Which share of Al replaced by In gives Al (fcc) the wanted lattice parameter a

This search looks for the share of Al replaced by In at which the lattice parameter a of Al (fcc) comes to 4.20 Å, within 0.03 Å, using PBEsol in VASP 6.6.1. The search is limited to the settings 0, 25, 75 and 100 %.

We start at 100 % and obtain 4.68 Å.

Because the first run already sits at an extreme setting and its value is too high, the search can only move in one direction. The next run takes 25 % and yields 4.21 Å. That is within the tolerance, which ends the search after two runs.